Sought: the pressure at which the band gap of N (C2/c) reaches 6.37 eV, within 0.03 eV. This is answered by calculations with rVV10 in the unnamed plane-wave code. Runs can be performed at the following settings only: 0, 2, 4, 6 and 8 GPa.

First, 0 GPa is tried, giving 7.14 eV. The result from the first run, made at one end of the settings, is too high. The search is thus confined to one side, and 2 GPa follows. The value obtained is 6.70 eV. A linear estimate from the last two runs puts the target near 3.5 GPa. The closest setting available is 4 GPa, which gives 6.47 eV. The step went the right way and fell short, so 8 GPa is tried next. It gives 6.15 eV. A straight line through the two latest results meets the target at about 5.2 GPa. The setting 6 GPa is taken as nearest and gives 6.30 eV. No setting meets the target. The results for the neighbouring settings 4 GPa and 6 GPa bracket 6.37 eV, yet both fall outside the tolerance. 6 GPa comes closest, at 6.30 eV. A straight line between the two results reaches the target near 5.2 GPa.